Let's find which thickness of a film with (100) faces brings the mean nearest-neighbour distance of ZnP2 (Pna2_1) to 2.2352 Å, within 0.0005 Å. The calculations use HSE06 in the unnamed code. We can only run the calculation at a fixed set of settings, namely 4.6, 9.2, 13.8 and 18.4 Å.

Our first setting is 4.6 Å, and it gives 2.2243 Å. So the opening run was at the edge of the range, and it gave too low a value. There is no room to go further out, which means every remaining candidate is on one side. We take 13.8 Å next and get 2.2338 Å. The last step helped but didn't get us there, so we push on to 18.4 Å, which gives 2.2350 Å. This result is within the tolerance, which ends the search.